Which of 13 crystals that contain germanium reaches a minimum direct gap of 0.57 eV, within 0.05 eV? To answer this, I computed the minimum direct gap of one candidate at a time with G0W0@PBE in VASP. Before these calculations, I had relaxed all structures with rVV10. The following table lists the mean atomic mass, already known for every candidate.

\begin{tabular}{lr}
\hline
candidate & mean atomic mass (u) \\
\hline
Ge4TeSe2S (Pm) & 76.0 \\
GeTe (rock salt) & 100.1 \\
GeTe (wurtzite) & 100.1 \\
Sc2Ge2Te5 (P-3m1) & 97.0 \\
GeTe (R3m) & 100.1 \\
Ge2Sb2Te5 (P-3m1) & 114.1 \\
Sc2Ge2Se5 (P-3m1) & 70.0 \\
Ge2SeS (Pmn2\_1) & 64.1 \\
SiGeP2 (P3m1) & 40.7 \\
GeS (Pnma) & 52.3 \\
Y2Ge2Te5 (P-3m1) & 106.8 \\
Ge2TeSe (Pmc2\_1) & 88.0 \\
Ge3SnSe2S2 (Pm) & 69.8 \\
\hline
\end{tabular}

The choice of candidates was guided by earlier results for crystals that contain germanium, in which a higher mean atomic mass was mostly accompanied by a smaller minimum direct gap.

1. The search opened with GeS, which yielded 1.75 eV.
2. That is too high. Moving to a higher mean atomic mass, I calculated Ge2Sb2Te5, whose mean atomic mass is 114.1 u, and found 0.54 eV.

This matches the target of 0.57 eV within the tolerance, so the search ended here after two runs.